Using GPAW and PBEsol+D3(BJ), a series of runs was performed on MgSe (zinc blende) to locate the shear strain between [001] and [110] at which its band gap equals 2.58 eV within 0.01 eV. The available settings are limited to 0, +1.12, +2.25 and +3.38 %.

Starting at 0 %, the calculation returns 2.66 eV. The value from the first run, taken at an end of the range, was too high. Since the search cannot go further in that direction, it proceeds to +2.25 %, where the value is 2.58 eV. As this lies within the tolerance around the target value, 2.58 eV, the search stops here after two runs.